The target is a density of 7.604 g/cm³ for MoC (P3m1), within 0.020 g/cm³, and the setting to be found is the biaxial strain in the (0001) plane. All runs use LDA in the unnamed plane-wave code. Only the settings -1.5, 0, +1.5 and +3 % can be used for the calculations.

Starting at -1.5 %, the calculation gives 7.945 g/cm³. The value so far is too high. Since stretching a crystal usually lowers its density, the next run moves to +1.5 %, which gives 7.701 g/cm³.

A linear estimate from the last two runs puts the target at about +2.7 %. We run the nearest available setting, +3 %, and get 7.590 g/cm³. This meets the tolerance, and no further runs are needed.